The question for PbSb2O6 (P-31m) is this: at which biaxial strain in the (0001) plane does its volume per atom come to 15.09 Å³, within 0.02 Å³? Calculations with PET-MAD-S 1.6 in UPET will tell us. We should keep in mind that runs are possible only at -1, 0, +1 and +2 %.

Starting at 0 %, we obtain 14.85 Å³. So far the result is too low. Physics tells us that stretching a crystal usually gives it more volume, and following that hint we move to +1 %, where the value comes out at 14.97 Å³. By a linear estimate from the last two runs, the target should lie at about +2.0 %. The run at +2 %, the nearest setting available, gives 15.09 Å³. With 15.09 Å³ at +2 %, the target of 15.09 Å³ is reached, and the search ends after three runs.

The table below collects all of the runs just described, listed in the order in which they were carried out.

| strain (%) | volume per atom (Å³) |
|---|---|
| 0 | 14.85 |
| 1 | 14.97 |
| 2 | 15.09 |